Search over pressure for ZnPt (P4/mmm). Target lattice parameter a: 2.804 Å within 0.002 Å. Each run is a PET-OMAD-S calculation in UPET. The choice is limited to 0, 2.5, 5 and 7.5 GPa. Runs at other settings are not possible.

Run 1, at 5 GPa: 2.813 Å.

The value so far is too high. It is known that pressure usually shortens the lattice parameters. So the next setting is 7.5 GPa. It gives 2.804 Å.

The target was 2.804 Å. This result is within the tolerance. No further runs are needed.